Which of these 11 crystals of space group P6/mmm has a density of states near the Fermi level of 0.263 states/eV per atom, within 0.030 states/eV per atom? The density of states near the Fermi level is calculated with PBE in FLEUR, one candidate at a time. Each candidate's mean atomic mass is already available, as listed here.

```
candidate	mean atomic mass (u)
BaAs2	96
LuCo3P2	69
GdCo5	75
LuNi5	78
ZrBe5	23
HfC2	68
BaSb2	127
TaB2	68
WSi2	80
LaPt5	186
BaP2	66
```

As a guide, earlier results show that crystals of space group P6/mmm with a higher mean atomic mass mostly have a higher density of states near the Fermi level.

The first candidate is LuNi5, and its density of states near the Fermi level comes out as 1.040 states/eV per atom. Since the result is above the target, a crystal with a lower mean atomic mass comes next. BaP2, at 66 u, gives 0.462 states/eV per atom. Too high. Moving to a lower mean atomic mass, the next choice is ZrBe5 (23 u), which yields 0.254 states/eV per atom. That matches 0.263 states/eV per atom within the tolerance, so this crystal is the one sought, found after three runs.